Which of 16 aluminium-doped crystals has a substitution energy of -2.78 eV, within 0.20 eV? Candidates are calculated one by one with PBEsol in the unnamed code.

Change in volume per atom of the candidates, from earlier calculations:

```
candidate  crystal structure                      defect  change in volume (%)
SiGeN2O                 P2_1  Al-doped, cell of 30 atoms                  2.25
Rh                       fcc  Al-doped, cell of 27 atoms                  0.00
Ga2S3                     Cc  Al-doped, cell of 40 atoms                  0.02
MgCo3O4                 P2/m  Al-doped, cell of 32 atoms                  0.27
GaInO3              P6_3/mmc  Al-doped, cell of 40 atoms                 -2.23
PbO2                    Pa-3  Al-doped, cell of 48 atoms                 -2.72
HgZnTe2                  R3m  Al-doped, cell of 28 atoms                  1.32
W2B                   I4/mcm  Al-doped, cell of 24 atoms                  2.93
Hf3SiO8                 Immm  Al-doped, cell of 48 atoms                  1.03
GaAgO2                  R-3m  Al-doped, cell of 52 atoms                 -0.63
Mg3Zn2O5                R-3m  Al-doped, cell of 40 atoms                  0.70
FeCo2Ge              Heusler  Al-doped, cell of 32 atoms                 -0.09
GaAg3             Cu3Au type  Al-doped, cell of 32 atoms                 -0.19
TiPt3             Cu3Au type  Al-doped, cell of 32 atoms                 -0.06
InCuSiSe4                I-4  Al-doped, cell of 35 atoms                 -0.22
CdSbS2Br                C2/m  Al-doped, cell of 30 atoms                 -0.23
```

Earlier results on aluminium-doped crystals show a trend: where change in volume per atom is larger, substitution energy is mostly higher. Candidates are chosen with this in mind. First candidate: Al-doped Rh. Substitution energy: -1.79 eV. This is too high, so a crystal with a smaller change in volume per atom comes next: Al-doped GaAgO2, whose change in volume per atom is -0.63 %. It gives -2.82 eV. Match found after two runs: this is the crystal that was sought.